## Tuning the Fermi velocity of CdPd2Pt (C2/m) by biaxial strain in the (100) plane

The aim is to find the biaxial strain in the (100) plane at which the Fermi velocity of CdPd2Pt (C2/m) reaches 3.29 ×10⁵ m/s, within 0.01 ×10⁵ m/s. Calculations with PBEsol in GPAW 26.7.0 are used to answer this. Calculations are available only at 0, +0.75, +1.5 and +2.25 %, so the question can be answered only for these settings.

At +1.5 %, the initial calculation yields 3.23 ×10⁵ m/s. With the result below the target and no direction yet known, a second run at +2.25 % is needed. It gives 3.21 ×10⁵ m/s. The last step went the wrong way, so the next run is made on the other side, at 0 %. The result is 3.29 ×10⁵ m/s. With this value inside the tolerance, no further runs are needed.